### AlB3N4 (Imm2): adjusting the pressure to match a given density

In this exercise we ask at which pressure the density of AlB3N4 (Imm2) reaches 2.51 g/cm³, within 0.01 g/cm³. We answer it with PET-MAD-S 1.6+D3(BJ) calculations in UPET. The available settings are limited to 0, 0.5, 1 and 1.5 GPa.

The first run, at 0 GPa, gives 2.36 g/cm³.
The value so far is too low. Since pressure raises the density, the next setting should be 0.5 GPa. It gives 2.43 g/cm³.
The last two runs define a straight line that meets the target at around 1.07 GPa. At 1 GPa, the closest setting, we get 2.48 g/cm³.
A linear estimate from the last two runs puts the target at roughly 1.30 GPa. The nearest setting we can use is 1.5 GPa, which gives 2.51 g/cm³.
That is within the tolerance of the target, so no further runs are needed.